# Searching among crystals that contain aluminium for a given band gap

The aim is to identify, among 10 crystals that contain aluminium, one with a band gap of 2.7 eV within 0.1 eV, and to this end the candidates are calculated one at a time with LDA in Quantum ESPRESSO 7.5. The calculations start from crystal structures that had already been relaxed with PBE.

The mean atomic mass of each candidate is already known and is listed in the table below.

| candidate | structure | mean atomic mass (u) |
|---|---|---|
| La2AlPt4Si2Ge | P4mm | 121 |
| Rb6AlGaO6 | Cm | 50 |
| Al2GaInN4 | I-4 | 37 |
| AlGaO3 | R-3c | 29 |
| YAlO3 | P6_3/mmc | 33 |
| La2AlGaO6 | R-3 | 47 |
| AlNiCu | I4mm | 50 |
| Al3InP2N2 | Pm | 36 |
| Al2Co2Cu | I4/mmm | 47 |
| Al3GaO6 | Cm | 25 |

For crystals that contain aluminium, earlier results indicate that a higher mean atomic mass mostly comes with a smaller band gap. This relation is used to direct the search.

For the first candidate, Al3InP2N2, the result is 0.0 eV.

The result is too low, so a candidate with a lower mean atomic mass is needed, and Al3GaO6, at 25 u, gives 3.5 eV.

Drawing a straight line through the two most recent results places the target near a mean atomic mass of 28 u, so AlGaO3, the closest of those left at 29 u, is calculated next and yields 2.8 eV.

With this result, the crystal in question is identified as the one that was sought, after three runs in total.